The aim is to find the biaxial strain in the (001) plane at which the volume per atom of PdSe (P4_2/m) reaches 19.9 Å³ within 0.1 Å³. Each run uses PBE in VASP. Only the settings -3, -1.5, 0, +1.5 and +3 % are available for calculation.

A first calculation at 0 % gives 20.5 Å³.
The last result was too high. The relevant physical fact is that stretching a crystal usually gives it more volume. Accordingly, -1.5 % was chosen next. This run gave 20.2 Å³.
A linear estimate gives about -3.0 %. The nearest setting that can be used is -3 %. It gives 19.9 Å³.
The deviation from 19.9 Å³ is within the tolerance. In total, the search took three runs.